**Screening crystals that contain indium by longitudinal speed of sound**

Using SevenNet-0 in SevenNet, we calculate the longitudinal speed of sound of candidates from a set of 10 crystals that contain indium, one at a time, until one lies within 0.100 km/s of 3.082 km/s. Earlier calculations give the mean nearest-neighbour distance for each of the candidates, as listed below.

<table>
<tr><th>candidate</th><th>structure</th><th>mean nearest-neighbour distance (Å)</th></tr>
<tr><td>ScIn3O6</td><td>R-3</td><td>2.13</td></tr>
<tr><td>GaIn3As4</td><td>Pmm2</td><td>2.59</td></tr>
<tr><td>ScInSi2O7</td><td>C2</td><td>1.73</td></tr>
<tr><td>Ga3InSb2As2</td><td>Cmm2</td><td>2.59</td></tr>
<tr><td>AlIn3Au2Sb6</td><td>C222</td><td>2.76</td></tr>
<tr><td>In2Co3Bi2</td><td>C2/m</td><td>2.63</td></tr>
<tr><td>GaIn4AsP4</td><td>R3m</td><td>2.53</td></tr>
<tr><td>AlIn2As3</td><td>Cm</td><td>2.58</td></tr>
<tr><td>ScInN2</td><td>P4/mmm</td><td>2.30</td></tr>
<tr><td>Sc2GaInO6</td><td>Cm</td><td>1.97</td></tr>
</table>

We can use a trend from earlier results here. For crystals that contain indium, those with a larger mean nearest-neighbour distance mostly have a lower longitudinal speed of sound.

The search begins with ScInSi2O7. Its longitudinal speed of sound is 7.537 km/s. Since the result is too high, the next candidate should have a larger mean nearest-neighbour distance. We take In2Co3Bi2 (2.63 Å) and get 3.638 km/s. The last two results give a linear estimate of about 2.76 Å for the mean nearest-neighbour distance. Of the crystals still left, AlIn3Au2Sb6 is closest at 2.76 Å. Its result is 3.029 km/s. That matches the target within the tolerance, and the search ends with this crystal.